### Crystals that contain gallium screened for a target Young's modulus

Target: Young's modulus of 129.66 GPa, within 8.00 GPa, among 9 crystals that contain gallium. Method PET-MAD-S 1.6, program UPET 0.3.1, one candidate per run. Values of formation energy for the candidates are known from earlier calculations and are given in the following table.

```
candidate    structure  formation energy (eV/atom)
Al2Ga2SbP3        Amm2                       -0.46
AlGa5N6             Cm                       -0.84
GaIn3SbP3         Pmm2                       -0.31
Sc2AlGa3N6        P3m1                       -1.07
AlGa5As3P2N         Cm                       -0.43
Al2Ga3Sb3N2       Imm2                       -0.15
ScAl2GaN4         P3m1                       -1.41
Ti12GaIn2Sn      P-6m2                       -0.27
AlGa3P4          P-4m2                       -0.58
```

For crystals that contain gallium, a higher formation energy has mostly been found together with a lower Young's modulus in earlier results. The next candidate was selected on this basis.

1. First run, Sc2AlGa3N6: Young's modulus 347.35 GPa.
2. Since the result is too high, Al2Ga3Sb3N2 follows, its formation energy being higher at -0.15 eV/atom. It gives 93.75 GPa.
3. The target corresponds, by a straight line through the two latest results, to a formation energy of about -0.28 eV/atom. Ti12GaIn2Sn is closest at -0.27 eV/atom. It gives 128.57 GPa.

With this result the search ends, since this crystal is the one being looked for.